PtReTe2S2 (Imm2): setting the in-plane stress by biaxial strain in the (100) plane

Goal: find the biaxial strain in the (100) plane at which PtReTe2S2 (Imm2) has an in-plane stress of 1.38 GPa within 0.10 GPa, using PET-OMat-S calculations in UPET 0.3.1. At settings other than -2, -1, +1 and +2 %, no runs can be done.

Starting at -2 % yields -1.56 GPa.

It is known that more stretching needs more tensile stress. With the current value too low, that points to +1 %, and the run there gives 0.66 GPa.

Following a straight line through the last two runs leads to about +2.0 %. At +2 %, nearest to that, the result is 1.34 GPa.

This falls within the tolerance, so the search for 1.38 GPa ends with three runs.